**Screening crystals that contain magnesium for a target formation energy**

Aim: a crystal among 14 crystals that contain magnesium with a formation energy of -2.76 eV/atom, within 0.10 eV/atom. Method: PBEsol in Quantum ESPRESSO, one candidate at a time.

The candidates and their known mean atomic masses:

| candidate | structure | mean atomic mass (u) |
|---|---|---|
| MgCdNF | P3m1 | 42.43 |
| Mg2In2HgPb | Pm | 114.34 |
| MgZnAl4S8 | F-43m | 32.44 |
| Mg3TeO6 | R-3 | 29.65 |
| Ca2MgPN | P4/mmm | 29.89 |
| MgTi4MnO8 | F-43m | 28.48 |
| MgAl4GeN6 | Cm | 24.08 |
| MgSc2S4 | spinel | 34.64 |
| MgZn4Se5 | R3m | 68.07 |
| MgPbSeC | R3m | 80.62 |
| Mg3B2O6 | Pnnm | 17.32 |
| MgZn2CdSi2O8 | C2 | 32.26 |
| Y4MgZnSe8 | F-43m | 76.93 |
| Mg2Zn3CdO6 | Cm | 37.76 |

I guide the choice by a trend seen in earlier results for crystals that contain magnesium: those with a higher mean atomic mass mostly have a higher formation energy. I start with Mg2Zn3CdO6. Its formation energy comes out as -1.76 eV/atom. The value is above the target. I move to Mg3B2O6, whose mean atomic mass is lower (17.32 u), and obtain -2.73 eV/atom. With this crystal the target is met, and I end the search after two runs.